# Screening crystals of space group Fm-3m by maximum atomic spin moment

To find which of 8 crystals of space group Fm-3m has a maximum atomic spin moment of 3.738 μB, within 0.060 μB, we run MS2 calculations in GPAW on one candidate at a time. The structures used here come from an earlier relaxation with PBEsol, a different method.

From earlier calculations we already know the density of states near the Fermi level for each candidate:

```
candidate   DOS within 0.2 eV of the Fermi level (states/eV per atom)
Fe3Si                                                           0.671
Cs2MnTlCl6                                                      0.216
K2MoCl6                                                         0.580
GaFe3                                                           0.954
Cs2MnTlH6                                                       0.128
Cs2MnTlF6                                                       0.343
ZrFeF6                                                          0.786
Fe3Sn                                                           0.853
```

In earlier results for crystals of space group Fm-3m, the maximum atomic spin moment mostly falls as the density of states near the Fermi level rises, so a higher density of states near the Fermi level points to a smaller maximum atomic spin moment. This guides our choice. Starting with GaFe3, we get a maximum atomic spin moment of 2.279 μB. The result is below the target, so we move to a lower density of states near the Fermi level. The crystal Cs2MnTlF6, at 0.343 states/eV per atom, gives 3.701 μB. This crystal meets the target within the tolerance, and the search ends after two runs.